**The pressure at which Ti2AlAuO6 (P4/mmm) reaches a target change in volume per atom**

We want to find the pressure at which the change in volume per atom of Ti2AlAuO6 (P4/mmm) reaches −4.1 %, within 0.2 %. We answer this with calculations using HSE06 in the unnamed plane-wave code. The runs are limited to 3, 6, 9 and 12 GPa.

The first run is at 12 GPa. It gives −5.3 %. The search started at one end of the range, and the result was too low. That leaves only the settings on one side. I chose 9 GPa for the next run. The result was −4.1 %. That is close enough to the target of −4.1 %. The search stops here.